Target: a shear modulus of 61.24 GPa, within 8.00 GPa. Candidates: 14 crystals that contain tantalum. Method: PBE in CP2K 2026.2, one candidate per run. The table lists the volume per atom for each candidate, taken from earlier calculations.

| candidate | structure | volume per atom (Å³) |
|---|---|---|
| TaN | rock salt | 10.604 |
| TaW | CsCl type | 16.924 |
| TaGe | rock salt | 18.169 |
| TaIr3 | Cu3Au type | 14.997 |
| TaNbP2 | Imm2 | 15.965 |
| TaMo | CsCl type | 16.875 |
| YTaO4 | Cmmm | 13.376 |
| TaW5 | Cmmm | 16.321 |
| TaHg3 | Cu3Au type | 20.473 |
| TaNbN2 | Imm2 | 10.884 |
| LuTaO4 | I4_1/amd | 14.324 |
| TaNbW2 | F-43m | 16.880 |
| TaNb3 | Fm-3m | 18.306 |
| TaNbN2 | P-6m2 | 10.876 |

In earlier results for crystals that contain tantalum, those with a larger volume per atom mostly have a lower shear modulus. The choice of candidate follows this trend.

The first run, on TaW5, yields 134.30 GPa. The value exceeds the target, which points to a larger volume per atom. TaHg3, with 20.473 Å³, gives 39.57 GPa. The value falls short of the target, which points to a smaller volume per atom. TaNb3, with 18.306 Å³, gives 39.34 GPa. The result for TaNb3 moved away from the target, against the rule of thumb, so the volume per atom is not all that counts. The search goes on. A smaller volume per atom should raise the result, so TaW (16.924 Å³) follows and gives 73.61 GPa. Too high, so the search moves to a larger volume per atom and takes TaGe (18.169 Å³), which yields 61.53 GPa. This is the crystal the search was looking for.